Finding the strain along [100] under uniaxial stress at which Ta3NbO10 (P1) reaches a target transverse strain

To locate the strain along [100] under uniaxial stress at which Ta3NbO10 (P1) attains a transverse strain of 0.842 % within 0.080 %, we performed PBEsol calculations in VASP 6.6.1 at several settings. Within the present set of calculations, the setting can take only the values -3, -1.5, +1.5 and +3 %, and values in between are not accessible.

The first run, at +3 %, gives -0.766 %.

As the current result is too low and a crystal that is stretched in one direction usually shrinks across it, the search continues on the side this indicates, with -1.5 %. That run gives 0.395 %.

From a straight line through the last two points, the target should lie at about -3.2 %. The closest setting that can be used is -3 %, which yields 0.822 %.

The target of 0.842 % is thus met within the tolerance, which concludes the search.

The following table gives every run of the procedure in the sequence in which it was performed.

\begin{tabular}{lr}
\hline
strain (\%) & transverse strain (\%) \\
\hline
3 & -0.766 \\
-1.5 & 0.395 \\
-3 & 0.822 \\
\hline
\end{tabular}